# Minimum direct gap of Ga2AsP (R3m) as a function of biaxial strain in the (0001) plane

The task is to find the biaxial strain in the (0001) plane at which Ga2AsP (R3m) has a minimum direct gap of 0.440 eV, within 0.010 eV. The runs use PBE in VASP 6.6.1. The set of possible settings is fixed. It consists of 0, +0.75, +1.5 and +2.25 %.

First run: 0 %, giving 0.719 eV. A value that is too high at an end setting leaves one direction open. The search takes that direction. +1.5 % gives 0.558 eV. By a linear estimate the target lies near +2.60 %. The nearest setting available is +2.25 %. Result: 0.440 eV. This lies within the tolerance. The search ends.

The runs described so far are listed below in order.

```
strain (%),minimum direct gap (eV)
0,0.719
1.5,0.558
2.25,0.440
```